Let's find the biaxial strain in the (111) plane at which the maximum zone-centre phonon frequency without LO shift of AlAs (zinc blende) hits 347 cm⁻¹, within 1 cm⁻¹. We use the unnamed code with PBEsol for each run. The list of possible settings is short: -2, -1, 0, +1 and +2 %. Nothing outside that list can be run.

We begin at 0 %, which gives 353 cm⁻¹. That is too high, and from one run we can't tell which way to go. So we try +2 % as well, which gives 346 cm⁻¹. Close enough, so no further runs are needed.